Among 11 crystals that contain nitrogen, we look for one with an effective electron mass of 0.097 mₑ, within 0.020 mₑ. The effective electron mass is calculated for one candidate at a time with PBE in CP2K. The atomic positions and cell shapes come from an earlier relaxation with r2SCAN, a different method from the one used for the values themselves.

The table below gives the minimum direct gap for each candidate, taken from earlier calculations.

```
candidate	minimum direct gap (eV)
SrSi6N8 (Imm2)	3.7
GaInBN3 (P3m1)	1.0
LiTaN2 (R-3m)	2.0
ZnCd2WN4 (Pc)	1.6
YScBN3 (Pm)	1.0
Sc2Al2InN5 (Immm)	1.6
Sn3N4 (P6_3/m)	0.3
YSc2In3N6 (C2/m)	2.0
Y3Ga4N7 (C2/m)	1.8
RbTiCuN2 (P-4m2)	1.2
Ge3N2O3 (Cmc2_1)	1.3
```

Previous results for crystals that contain nitrogen point to a pattern. Those with a larger minimum direct gap tend to have a larger effective electron mass, and this pattern steers the search. First in line is GaInBN3, with a result of 0.172 mₑ. This is too high, so the next candidate should have a smaller minimum direct gap: Sn3N4, with 0.3 eV. It gives 0.096 mₑ. The value now falls within the accepted range around the target, so this is the crystal the search was after.